Task: find the pressure at which the mean nearest-neighbour distance of SiSn (I-4m2) reaches 2.73 Å, within 0.01 Å. Calculations with PBEsol in GPAW answer this. Permitted settings for the runs are 0, 2, 4 and 6 GPa. Intermediate values are not available.

Run 1 is at 0 GPa: 2.75 Å. The value is too high. Since pressure usually brings the atoms closer together, the next run uses 2 GPa, which gives 2.73 Å. The result lies within the tolerance, and no further runs are needed.